### Finding the pressure that gives Cu2O (Pn-3m) the wanted band gap

We seek the pressure at which Cu2O (Pn-3m) attains a band gap of 0.736 eV to within 0.030 eV, determining it through LDA calculations in SIESTA 5.4.2. Before these calculations, all structures were relaxed using r2SCAN. In practice this question can only be addressed at 0, 4, 8 and 16 GPa, since these are the only settings at which runs are possible.

At 0 GPa, the initial calculation yields 0.521 eV. A value that is too low at the very end of the range leaves only the settings on one side to be tried, and the search accordingly moved to 8 GPa, where the result was 0.657 eV. The last two results, joined by a straight line, point to a setting of about 12.6 GPa. The nearest one, 16 GPa, gives 0.786 eV. The target of 0.736 eV falls between the results for 8 GPa and 16 GPa, two neighbouring settings, and since neither is within the tolerance, the search concluded without a match. The closest result is that of 16 GPa, at 0.786 eV, while a straight line between the two points meets the target at about 12.9 GPa.